Determination of the thickness of a film with (111) faces at which Ni3Ge (Cu3Au type) attains a specified mean nearest-neighbour distance

Calculations with LDA, carried out in CP2K, were used to determine the thickness of a film with (111) faces at which the mean nearest-neighbour distance of Ni3Ge (Cu3Au type) equals 2.4377 Å within 0.0020 Å. Calculations are available only at the following settings: 4.1, 6.1, 8.1 and 10.2 Å.

The run at 4.1 Å, the first of the series, gives 2.4054 Å. A value that is too low at the outermost setting leaves only one direction open. This was the outcome of the first run, and the search continued with 8.1 Å, which gave 2.4324 Å. The previous step approached the target without reaching it. A run further on, at 10.2 Å, yields 2.4374 Å. This is within the tolerance, and the search ends here.